## Setting the mean nearest-neighbour distance of AlIn3N4 (R3m) by biaxial strain in the (0001) plane

At which biaxial strain in the (0001) plane does the mean nearest-neighbour distance of AlIn3N4 (R3m) reach 2.0645 Å, within 0.0010 Å? PBE calculations in VASP are used to find out. Runs are available only at -0.8, 0, +0.8 and +1.6 %.

We begin at 0 % and obtain 2.0711 Å.

The current value is too high, and stretching a crystal usually moves its atoms apart. This points to -0.8 % as the next setting. It gives 2.0642 Å. This meets the target of 2.0645 Å within the allowed deviation. No further runs are needed.